We sought, among 10 crystals that contain tantalum, a crystal with a mean nearest-neighbour distance of 2.22 Å to within 0.02 Å. Candidates were calculated one after another with SevenNet-l3i5 using SevenNet.

The candidates and their previously known mean atomic mass are as follows.

| candidate | structure | mean atomic mass (u) |
|---|---|---|
| KNaTaNbO6 | Pmmm | 43.2 |
| Cs2TaCl6 | Fm-3m | 73.3 |
| Ta2Co | I4/mcm | 140.3 |
| Ta2Mo2CN | I-4m2 | 96.6 |
| Sr2TaBiO6 | P4/mmm | 66.1 |
| HfTaW4 | F-43m | 182.5 |
| TiTa3C4 | Cmmm | 79.8 |
| ScTaGe2O6 | P4/mmm | 46.7 |
| TaV3B4 | Pm | 47.1 |
| LaMg2TaO6 | P4/mmm | 46.4 |

Among crystals that contain tantalum, a higher mean atomic mass has mostly been found together with a larger mean nearest-neighbour distance in earlier results, and the selection of candidates was guided accordingly. The search started with Cs2TaCl6, whose mean nearest-neighbour distance comes out as 2.73 Å. Since the result is too high, KNaTaNbO6, whose mean atomic mass is lower at 43.2 u, was calculated next, giving 2.17 Å. Fitting a straight line to the last two points, the target corresponds to a mean atomic mass near 45.9 u. LaMg2TaO6, at 46.4 u, is the nearest candidate left and yields 2.21 Å. As this value matches the target within the tolerance, the search ends with this crystal, after three runs in total.